Among 15 crystals that contain barium, one is sought whose Young's modulus is 125 GPa, within 8 GPa. Each candidate is calculated in turn, using MACE-MPA-0 in MACE 0.3.16. Earlier calculations give the formation energy for every candidate. They are listed below.

| candidate | formation energy (eV/atom) |
|---|---|
| BaCaTa2O6 (P4/mmm) | -2.957 |
| Ba4Zr2HfSnO12 (P4/mmm) | -3.162 |
| BaAl2SnO6 (P4/mmm) | -2.367 |
| Ba4TiRuO8 (Cmmm) | -2.629 |
| Ba2SrPb3O9 (Pm) | -1.814 |
| Ba2ScNbSe6 (Fm-3m) | -1.412 |
| BaCaHf2O6 (Pmm2) | -3.475 |
| BaSrAs (Imm2) | -0.814 |
| CsBa2AsCl2 (P-6m2) | -1.761 |
| Ba4BiSb (Cmmm) | -0.812 |
| Ba2SrCaTi4O12 (I4/mmm) | -3.234 |
| Ba2NaCu2AgO4 (P-1) | -1.503 |
| KBaFe4As4 (C2/m) | -0.404 |
| Ba2TaPbO6 (P4/mmm) | -2.533 |
| BaSrAl8 (Cmmm) | -0.234 |

For crystals that contain barium, a higher formation energy mostly goes with a lower Young's modulus. The search uses this as a guide. The search starts with Ba4BiSb. It gives 30 GPa. Since this is too low, BaAl2SnO6 is chosen next. Its formation energy, -2.367 eV/atom, is lower. It gives 103 GPa. A straight line through the last two results puts the target at a formation energy of about -2.836 eV/atom. Of the candidates left, BaCaTa2O6 comes nearest, at -2.957 eV/atom. It gives 161 GPa. By a linear estimate, the target needs a formation energy of about -2.591 eV/atom. Among the remaining crystals, Ba4TiRuO8 is closest (-2.629 eV/atom). It gives 122 GPa. The value is close enough to 125 GPa. This crystal is therefore the answer.